Finding a crystal with a given longitudinal speed of sound among crystals that contain aluminium

The task is to find which of 10 crystals that contain aluminium has a longitudinal speed of sound of 4.87 km/s, give or take 0.10 km/s. Each candidate is calculated in turn with PET-OMat-S, using UPET. For each of the candidates, the mean nearest-neighbour distance is known from previous calculations:

\begin{tabular}{lrr}
\hline
candidate & structure & mean nearest-neighbour distance (Å) \\
\hline
Al4As3N & Pmm2 & 2.2029 \\
Al3CoNiCu & P4mm & 2.4964 \\
Li2AlGaTe2Se2 & P1 & 2.5320 \\
AlGa3Sb2P6 & P1 & 2.4274 \\
AlGa3Sb2P2 & Cm & 2.4734 \\
Al3Ni2Ru & P4/mmm & 2.5274 \\
BeAlCo2 & Heusler & 2.3713 \\
AlGa2PN2 & I-4m2 & 2.0376 \\
ZrZnAl2N4 & Pm & 1.9371 \\
TiAl2Ag & Heusler & 2.7713 \\
\hline
\end{tabular}

In earlier results for crystals that contain aluminium, the mean nearest-neighbour distance and the longitudinal speed of sound have mostly moved in opposite directions, so that a larger mean nearest-neighbour distance meant a lower longitudinal speed of sound. The search follows this trend. First in line is ZrZnAl2N4, with a result of 7.53 km/s. The last result lies above the target, which calls for a larger mean nearest-neighbour distance. The candidate AlGa3Sb2P2, at 2.4734 Å, yields 4.83 km/s. The target of 4.87 km/s has now been reached closely enough, and this crystal ends the search after two runs.